Problem: 10 crystals that contain barium are candidates for a Young's modulus of 292 GPa, within 9 GPa. We calculate them one by one with LDA in GPAW.

From earlier calculations, the candidates have the following values of mean nearest-neighbour distance.

```
candidate          structure  mean nearest-neighbour distance (Å)
BaClF                 P4/nmm                                 2.77
BaAgAs                 P-6m2                                 2.87
Ba2PI                   R-3m                                 3.26
BaSrNbAlO6             F-43m                                 2.09
BaSr3Li4P4              C2/m                                 2.72
BaPdAs                 P-6m2                                 2.78
BaSnO3      cubic perovskite                                 2.21
BaZrO3      cubic perovskite                                 2.24
BaMg2Sb2               P-3m1                                 2.97
BaCa2Bi2               P-3m1                                 3.23
```

Use the trend found earlier for crystals that contain barium: a larger mean nearest-neighbour distance mostly means a lower Young's modulus.

First, BaPdAs. Its Young's modulus comes out as 75 GPa.

To bring the value up, we choose a smaller mean nearest-neighbour distance. BaSrNbAlO6 has 2.09 Å and gives 292 GPa.

This is the crystal sought, found after two runs.